Which of 13 crystals of space group R-3 that contain palladium has a net spin moment per atom of 0.634 μB, within 0.030 μB? To find out, we calculate the net spin moment per atom with PBE in VASP for one candidate after another. The volume per atom of each candidate is known from earlier calculations and is listed below.

```
candidate     volume per atom (Å³)
Ni6Pd14Bi6Sb                 16.99
Mn6Al13Pd7                   14.37
Co3PdSb8                     21.19
In13Fe6Pd7                   17.89
Co6Pd14Bi7                   17.65
VAl12Pd12Pt                  14.78
Al7Ni6Hg6Pd7                 15.40
Ni6Pd                        11.59
Ni6Pd14Sb7                   16.12
NiPd3Sb12                    26.65
Co6Pd14Sb7                   16.00
Fe13Pd7Rh6                   13.71
Ni6Pd14Bi7                   17.38
```

For crystals of space group R-3 that contain palladium, earlier results suggest that a larger volume per atom usually comes with a smaller net spin moment per atom, and the search follows this.

Starting with Co6Pd14Sb7, we obtain 0.270 μB. Too low. Moving to a smaller volume per atom, the search takes Mn6Al13Pd7, at 14.37 Å³, which returns 0.646 μB. So this is the crystal that was looked for, and no further candidates need to be checked.